**Locating a prescribed band gap among films with (001) faces**

The aim of this search is to find which of 10 films with (001) faces has a band gap of 2.7 eV, within 0.2 eV. The band gap is calculated for one candidate at a time with r2SCAN+rVV10 in VASP 6.6.1. Earlier calculations give the following values of the mean nearest-neighbour distance for the candidates.

```
candidate     crystal structure                    film  mean nearest-neighbour distance (Å)
AlN(001)              rock salt                  10.1 Å                                2.005
W2MoSi6(001)               C222                   6.6 Å                                2.512
YSb(001)              rock salt                  18.4 Å                                3.067
MgZnO2(001)                   –  8 Å, Zn at the surface                                2.098
MgNiO2(001)                   –  8 Å, Ni at the surface                                2.057
AgW2(001)                  Fmmm                  13.9 Å                                2.696
In(001)                     bcc                  11.2 Å                                3.190
MgO(001)                      –  8 Å, Mg at the surface                                2.086
BaO2(001)                I4/mmm                  13.7 Å                                1.892
ReW2(001)                  Fmmm                  19.9 Å                                2.672
```

Earlier results for films with (001) faces show that those with a larger mean nearest-neighbour distance mostly have a smaller band gap, and this guides the choice of candidates.

The search started from ReW2(001), for which the calculated band gap is 0.0 eV.

Because the result is too low, a candidate with a smaller mean nearest-neighbour distance followed, namely BaO2(001) with 1.892 Å. The calculated value is 2.7 eV.

This crystal is therefore the one sought, and the search is concluded after two runs.